We look for the shear strain between [110] and [001] that brings the minimum direct gap of Si9Pb (I-4) to 1.26 eV, allowing a tolerance of 0.02 eV. The calculations use GLLB-SC in GPAW 26.7.0. We take the structures as relaxed with r2SCAN, a separate method from the one behind the tabulated values. Calculations are available only at 0, +1.8, +3.6 and +5.4 %, so the answer has to be one of these settings.

A first calculation at 0 % yields 1.46 eV. Too high at the outermost setting: the remaining candidates all lie on one side. Moving to +3.6 %, we obtain 1.26 eV. We stop here, since 1.26 eV at +3.6 % lies within the tolerance. This took two runs.